### Locating a required formation energy among crystals of space group R-3m

Problem: 11 crystals of space group R-3m are candidates for a formation energy of -0.45 eV/atom, within 0.06 eV/atom. We calculate them one by one with LDA in SIESTA.

Below, mean nearest-neighbour distance for each candidate, taken from earlier calculations.

```
candidate,mean nearest-neighbour distance (Å)
TaMo3N4,2.143
Zr2Hf3N5,2.237
CdSn2As2,2.777
Sn5Te3Se2,3.057
AlTe,2.602
Nb2W3Mo3,2.730
ZrCl,2.590
RhIr,2.672
Y2Ni3S2,2.339
Al4Cu,2.640
CuPdO2,1.932
```

For crystals of space group R-3m, earlier results show that those with a larger mean nearest-neighbour distance mostly have a higher formation energy, so the choice follows mean nearest-neighbour distance.

Calculating CdSn2As2 first yields a formation energy of -0.07 eV/atom. Too high, so the next pick has a smaller mean nearest-neighbour distance: AlTe, 2.602 Å, giving -0.34 eV/atom. The last two results, on a straight line, meet the target at a mean nearest-neighbour distance of about 2.531 Å. Nearest among those left: ZrCl, 2.590 Å, giving -1.61 eV/atom. The results so far and the rule guiding the search place the mean nearest-neighbour distance of the wanted crystal between 2.590 Å and 2.602 Å. No untried candidate lies in this range, so the search ends without a match. The closest result was that of AlTe, at -0.34 eV/atom.